## Finding the biaxial strain in the (001) plane that gives CuSe (P4/nmm) a chosen Fermi velocity

The task is to find the biaxial strain in the (001) plane that brings the Fermi velocity of CuSe (P4/nmm) to 4.524 ×10⁵ m/s, within 0.020 ×10⁵ m/s. Each run is a PBE+D3(BJ) calculation in VASP 6.6.1. Only the settings 0, +0.8, +1.6 and +2.4 % are open to us.

The search starts at 0 %, which gives 4.742 ×10⁵ m/s.

The first run used an extreme setting. Its value is too high. Only settings on one side remain. The next run uses +0.8 %. It gives 4.662 ×10⁵ m/s.

Fitting a straight line to the last two runs gives about +2.18 %. So the next run is at +2.4 %. It gives 4.462 ×10⁵ m/s.

The last two runs define a straight line. That line hits the target at roughly +1.90 %. The run at +1.6 %, the nearest setting, gives 4.570 ×10⁵ m/s.

No available setting meets the target of 4.524 ×10⁵ m/s. The neighbours +1.6 % and +2.4 % bracket it. Both results miss by more than the tolerance. The nearer one is +1.6 %, at 4.570 ×10⁵ m/s. Between the two, a straight line crosses the target near +1.94 %.